This example asks at which biaxial strain in the (0001) plane the Fermi velocity of HfNbCN (R3m) equals 6.50 ×10⁵ m/s, to within 0.01 ×10⁵ m/s. We answer it by calculations in VASP with PBEsol. Calculations are available only at the following settings: 0, +1.5, +3 and +4.5 %.

Our starting point is +3 %, which gives 6.54 ×10⁵ m/s.

The value is too high. Since one run cannot tell us in which direction to move, we try a second setting, 0 %, and obtain 6.80 ×10⁵ m/s.

The direction was wrong, so we go the other way, to +4.5 %. The result is 6.50 ×10⁵ m/s.

The result lies within the tolerance, so no further runs are needed.